The aim is to find, among 12 crystals that contain aluminium, one with a phonon-limited resistivity at 300 K of 6.78 μΩ cm, within 0.70 μΩ cm. Candidates are calculated one after the other with r2SCAN in the unnamed plane-wave code. From earlier calculations, the Drude plasma energy is known for each candidate. The values are:

<table>
<tr><th>candidate</th><th>structure</th><th>Drude plasma energy (eV)</th></tr>
<tr><td>Al3CoNi2</td><td>P-3m1</td><td>5.666</td></tr>
<tr><td>Al3Ag</td><td>Pmmm</td><td>9.543</td></tr>
<tr><td>TiAl2Rh</td><td>P4/mmm</td><td>4.950</td></tr>
<tr><td>Al2PtRu</td><td>P4/mmm</td><td>4.974</td></tr>
<tr><td>Ti2AlN</td><td>R-3m</td><td>3.761</td></tr>
<tr><td>AlGa2AsN2</td><td>P3m1</td><td>2.537</td></tr>
<tr><td>AlAg5</td><td>P-62m</td><td>7.599</td></tr>
<tr><td>AlRu2Si</td><td>P4/mmm</td><td>6.668</td></tr>
<tr><td>Al2Cu</td><td>P2_1/m</td><td>7.674</td></tr>
<tr><td>SrAl2</td><td>cubic Laves</td><td>5.346</td></tr>
<tr><td>La3AlO</td><td>Pm-3m</td><td>3.857</td></tr>
<tr><td>Ti2AlC</td><td>R3m</td><td>3.577</td></tr>
</table>

The search is guided by earlier results for crystals that contain aluminium, in which a higher Drude plasma energy mostly came with a lower phonon-limited resistivity at 300 K.

1. The first candidate is AlAg5. Its phonon-limited resistivity at 300 K comes out as 4.71 μΩ cm.
2. The result falls short of the target. Next comes Al3CoNi2, whose Drude plasma energy is lower at 5.666 eV. Result: 9.32 μΩ cm.
3. A straight line through the two latest results gives a Drude plasma energy of about 6.731 eV. AlRu2Si comes nearest with 6.668 eV, and its result is 5.73 μΩ cm.

After three runs, the search stops without a result. The target was 6.78 μΩ cm. The results and the search rule place the Drude plasma energy of the wanted crystal between 5.666 eV and 6.668 eV, and none of the remaining candidates has a Drude plasma energy in this interval. The nearest value came from AlRu2Si, at 5.73 μΩ cm.